## Screening crystals that contain phosphorus for a chosen isotopically pure lattice thermal conductivity at 300 K

Among 11 crystals that contain phosphorus, one with an isotopically pure lattice thermal conductivity at 300 K of 46 W/(m K), within 2 W/(m K), is sought. Candidates are calculated one at a time with PET-OMat-S in UPET. For each candidate the Debye temperature is known from earlier calculations and appears in the following table.

```
candidate,structure,elastic Debye temperature (K)
Ba2PI,R-3m,165
Al6P5N,P31m,565
GaIn4As2P3,Imm2,280
Al6SbP5,P3m1,451
Al3BAsP3,Pmm2,526
CdP2O6,P-31m,611
BP,zinc blende,1021
Ba2PBr,R-3m,184
Al3Ga2InP6,P3m1,428
AlGa2Sb2P,P3m1,293
AlGaBP3,P3m1,543
```

In crystals that contain phosphorus, as earlier results show, the isotopically pure lattice thermal conductivity at 300 K mostly rises with the Debye temperature, being higher where the Debye temperature is higher, and the choice follows this.

The search starts with Al6SbP5, which gives 27 W/(m K). The result is too low, which points to a higher Debye temperature. The next candidate is therefore Al3BAsP3, with a Debye temperature of 526 K, and it gives 23 W/(m K). Against expectation from the Debye temperature, the result for Al3BAsP3 lies further from the target. Further candidates follow. Since the result is too low, Al6P5N is taken next, with its higher Debye temperature of 565 K. It gives 47 W/(m K). The search ends with Al6P5N, whose value of 47 W/(m K) meets the target, after three runs.